Which pressure gives Li2TaNbO6 (P4/m) a volume per atom of 10.35 Å³, within 0.06 Å³? Runs with PBE in CP2K 2026.2 settle it. The available settings are 0, 5, 10 and 20 GPa, and no others can be run.

The search starts at 0 GPa, with a result of 11.54 Å³. 5 GPa comes next, because pressure lowers the volume per atom and the value so far is too high. It gives 11.17 Å³. A straight line through the two latest runs points to about 16.1 GPa. The run at 20 GPa, closest to it, gives 10.38 Å³. This meets the target of 10.35 Å³ within the tolerance, and the search ends after three runs.